Screening crystals that contain indium for a target maximum zone-centre phonon frequency without LO shift

We look for a crystal among 9 crystals that contain indium whose maximum zone-centre phonon frequency without LO shift is 615 cm⁻¹, to within 20 cm⁻¹. Each candidate is calculated in turn, using PET-MAD-S 1.6 in UPET.

The table below gives the volume per atom of each candidate, taken from earlier calculations.

\begin{tabular}{lr}
\hline
candidate & volume per atom (Å³) \\
\hline
Sc3Al2InN6 (P3m1) & 13.2 \\
Ti4AlInC2 (P-6m2) & 14.4 \\
GaInCu2O4 (P2/m) & 12.2 \\
In6PN5 (Cm) & 17.0 \\
InSbS2 (P-6m2) & 26.1 \\
InBPN (Cm) & 13.5 \\
InPS4 (I-4) & 25.2 \\
InAsF4 (Cmmm) & 18.5 \\
Al2GaInSe6 (P-3m1) & 24.4 \\
\hline
\end{tabular}

For crystals that contain indium, earlier results link the volume per atom and the maximum zone-centre phonon frequency without LO shift. Where the volume per atom is larger, the maximum zone-centre phonon frequency without LO shift is mostly lower. This guides the selection.

The first candidate is InBPN. Its maximum zone-centre phonon frequency without LO shift comes out as 1004 cm⁻¹. The result exceeds the target. So we choose Al2GaInSe6, whose volume per atom is larger at 24.4 Å³. Its result is 381 cm⁻¹. The value is below the target. The next candidate needs a smaller volume per atom. InAsF4 has 18.5 Å³ and gives 424 cm⁻¹. This is too low. A crystal with a smaller volume per atom is next: Ti4AlInC2, with 14.4 Å³. It gives 621 cm⁻¹. This crystal meets the requirement. The search ends after four runs.